**Choosing the share of Sn replaced by Si that gives Sn (diamond) a wanted mean nearest-neighbour distance**

This search concerns Sn (diamond) and its mean nearest-neighbour distance. The target is 2.427 Å, with a tolerance of 0.020 Å. The setting to vary is the share of Sn replaced by Si, and the runs use GFN1-xTB in tblite. Calculations are available only at 0, 37.5, 50 and 87.5 %.

The search starts at 0 %. The result is 2.817 Å. With the starting setting at the edge of what is available and its result above the target, the search can only proceed in one direction. It moves to 37.5 %, where the calculation returns 2.639 Å.

A straight line through the two latest runs suggests about 82 %. The run is made at 87.5 %, the closest available setting. It gives 2.440 Å. This is within the tolerance of the target. The search stops here.